The task is to determine the biaxial strain in the (11-20) plane that brings the mean nearest-neighbour distance of Nb2AlC (P6_3/mmc) to 2.353 Å, allowing a deviation of 0.001 Å. Each run is a PET-OMAD-S calculation in UPET 0.3.1. Consider only -0.8, 0, +0.8 and +1.6 %, since runs at any other setting are not possible here.

At 0 %, the calculation yields 2.341 Å.

The value so far is too low. Since stretching a crystal usually moves its atoms apart, the next setting is +1.6 %. It gives 2.353 Å.

This lies within the tolerance, and the search ends.